This search looks for the biaxial strain in the (0001) plane that gives TiSiC2 (R3m) a maximum zone-centre phonon frequency without LO shift of 753 cm⁻¹, within 2 cm⁻¹. Each run is a calculation with PBEsol in the unnamed code. Runs were possible at a fixed set of values, namely -2, -1, 0, +1 and +2 %.

The first run, at -1 %, gives 760 cm⁻¹.

That is too high. A single run does not show which way to go, so a second run follows at +1 %. It gives 745 cm⁻¹.

Following a straight line through the last two points leads to about -0.1 %. The nearest setting on offer is 0 %, and it yields 752 cm⁻¹.

That counts as a match for 753 cm⁻¹. The search stops after three runs.